We want to find the pressure at which the lattice parameter a of CoMo2 (fluorite) reaches 5.5885 Å, within 0.0020 Å. We answer this with calculations using LDA in VASP. Only the following settings are possible for the runs: 0, 1.5, 3 and 6 GPa.

The first run is at 0 GPa. It gives 5.6332 Å. The value so far is too high. We know that pressure usually shortens the lattice parameters. So the next run used 1.5 GPa. It gave 5.6218 Å.

From the last two runs, a straight line puts the target near 5.9 GPa. We use 6 GPa, which is nearest. This gives 5.5891 Å. This is within the tolerance of the target, so the search ends.